There are 15 candidates, all of them films that contain silicon. We want one with an ionisation energy of 9.985 eV, accurate to 0.200 eV. The calculations use HSE06@PBE, run in GPAW. Before these calculations, all structures had been relaxed with PBE. Earlier calculations give the band gap of each candidate. The table below lists these values.

| candidate | crystal structure | film | band gap (eV) |
|---|---|---|---|
| LiSi2N3(110) | Cmc2_1 | 13.8 Å | 5.04 |
| PtSiS(001) | P2_13 | 11.7 Å | 1.15 |
| Mg2ZnSi3N6(010) | Cm | 9.2 Å | 2.69 |
| Si4GeSn(100) | Imm2 | 6.0 Å, H-capped | 1.79 |
| SnSiO4(110) | C222_1 | 15.8 Å | 4.24 |
| SiGe4(001) | C2/m | 11.0 Å, H-capped | 1.83 |
| HfSiO4(010) | Cmmm | 13.1 Å | 3.49 |
| GeSiC2(110) | I-42d | 7.9 Å, H-capped | 3.19 |
| SiGe5(11-20) | P3m1 | 4.0 Å, H-capped | 2.53 |
| Mg2SiSnN4(100) | I-4 | 4.7 Å | 1.69 |
| SiO2(100) | rutile | 12.7 Å | 6.55 |
| Si7Ge(010) | Cmm2 | 4.7 Å, H-capped | 1.69 |
| SiGe(001) | Pmma | 11.2 Å, H-capped | 1.78 |
| Mg3Si3Se2O7(001) | – | 7 Å, Se at the surface | 2.01 |
| Si5Ge(100) | Imm2 | 7.8 Å, H-capped | 1.90 |

Among films that contain silicon, a larger band gap mostly goes with a higher ionisation energy. This is known from earlier results. It helps us choose the next candidate.

We start with SnSiO4(110). The calculation gives 9.634 eV. The last result lies below the target. We pick LiSi2N3(110), since its band gap of 5.04 eV is larger. Its result is 6.444 eV. This is unexpected. The result for LiSi2N3(110) is further from the target, although its band gap pointed the other way. Other factors besides the band gap must matter. We carry on. We are below the target. We therefore move to a larger band gap. The candidate SiO2(100) has 6.55 eV and gives 9.954 eV. The tolerance is met. We have found the crystal after three runs.